### A screen of crystals that contain lithium by band gap

Out of 12 crystals that contain lithium, which one has a band gap of 2.5 eV (within 0.1 eV)? To find out, we calculated the band gap for the candidates one after the other, using LDA in VASP 6.6.1.

The table below lists the formation energy of each candidate, taken from earlier calculations.

```
candidate             formation energy (eV/atom)
Li2Zn4PdPt (R-3m)                          -0.52
LiAuSb (P4/nmm)                            -0.20
Li2GeS3 (Cc)                               -0.99
Li2NbSbO6 (R-3)                            -2.50
Li2TaBiN4 (C2/m)                           -0.45
LiLaSn2O6 (Pmm2)                           -2.47
LiNbO3 (R3c)                               -2.96
Li3BrO (Pm-3m)                             -1.98
BaCaLi2H6 (Fm-3m)                          -0.65
SrLi2TaNbO7 (P4/mmm)                       -3.06
Li2InFeO4 (I-4m2)                          -1.88
LiAlPI (R3m)                               -0.25
```

Previous results for crystals that contain lithium suggest that the formation energy and the band gap tend to move in opposite directions: a higher formation energy mostly means a smaller band gap. We let this guide our choice.

We started with Li3BrO, which gives 4.3 eV.

This is higher than we want, so we went to BaCaLi2H6, whose formation energy of -0.65 eV/atom is higher. We get 1.6 eV.

The linear estimate from the last two results is a formation energy of about -1.09 eV/atom. We chose Li2GeS3, the nearest of those left at -0.99 eV/atom, and got 2.5 eV.

Since this is within the tolerance of the target, we can stop here.